Using GPAW 26.7.0 with PBEsol+D3(BJ), we calculate the mean nearest-neighbour distance of one candidate at a time until one of the 12 crystals that contain lithium comes within 0.03 Å of 2.11 Å. The table below lists the mean atomic mass of each candidate, which is already known.

```json
[
  {"candidate": "Na3Li5O4 (P-43m)", "mean atomic mass (u)": 14.0},
  {"candidate": "Li2ZnGeO4 (C2/m)", "mean atomic mass (u)": 27.0},
  {"candidate": "NaLiS2 (P6_3/mmc)", "mean atomic mass (u)": 23.5},
  {"candidate": "KLiSnN2 (P-4m2)", "mean atomic mass (u)": 38.6},
  {"candidate": "Li2Ga (Cmcm)", "mean atomic mass (u)": 27.9},
  {"candidate": "Li2Ga2TeSe3 (C2)", "mean atomic mass (u)": 64.7},
  {"candidate": "Li2S (antifluorite)", "mean atomic mass (u)": 15.3},
  {"candidate": "LiZnSb (half-Heusler)", "mean atomic mass (u)": 64.7},
  {"candidate": "Li2AuGe (F-43m)", "mean atomic mass (u)": 70.9},
  {"candidate": "LiInC (half-Heusler)", "mean atomic mass (u)": 44.6},
  {"candidate": "LiAlO2 (R-3m)", "mean atomic mass (u)": 16.5},
  {"candidate": "LiZn (Fd-3m)", "mean atomic mass (u)": 36.2}
]
```

Earlier results for crystals that contain lithium show that those with a higher mean atomic mass mostly have a larger mean nearest-neighbour distance. We use this to guide the choice.

The search starts at KLiSnN2, and the mean nearest-neighbour distance we obtain is 2.22 Å. Too high. We therefore choose Li2Ga, with a lower mean atomic mass of 27.9 u, and obtain 2.59 Å. With Li2Ga, the result moved away from the target although the mean atomic mass pointed the other way. We take this into account and go on. To bring the result down, we pick a crystal with a lower mean atomic mass, namely Na3Li5O4 at 14.0 u. The calculation gives 2.11 Å. So this crystal fits the target within the tolerance, and we stop here.